Target minimum direct gap 0.88 eV, tolerance 0.04 eV, among 12 crystals of space group I-4m2 that contain arsenic. Calculations one candidate at a time, r2SCAN+D3(BJ) in VASP. Known in advance for all candidates: the mean atomic mass.

\begin{tabular}{lr}
\hline
candidate & mean atomic mass (u) \\
\hline
AlGa4As4N & 61.96 \\
RbCa2AsSe & 63.90 \\
GaIn2As2P & 80.03 \\
Al3Sb2As & 66.56 \\
RbMg2AsSe & 57.59 \\
Al4GaAs3P2 & 46.44 \\
In5As4P & 90.48 \\
Al3Ga2As5 & 59.50 \\
Al4GaSb2As3 & 64.59 \\
AlIn2As2P & 72.91 \\
AlGa4As4P & 63.65 \\
AlGa4SbAs4 & 72.73 \\
\hline
\end{tabular}

Earlier results for crystals of space group I-4m2 that contain arsenic show that a higher mean atomic mass mostly goes with a smaller minimum direct gap. This guides the choice of the next candidate.

First run on RbCa2AsSe: 1.13 eV. The result is too high. The next candidate is AlGa4SbAs4, with a higher mean atomic mass of 72.73 u. It gives 0.89 eV. This crystal is the one sought. Search complete.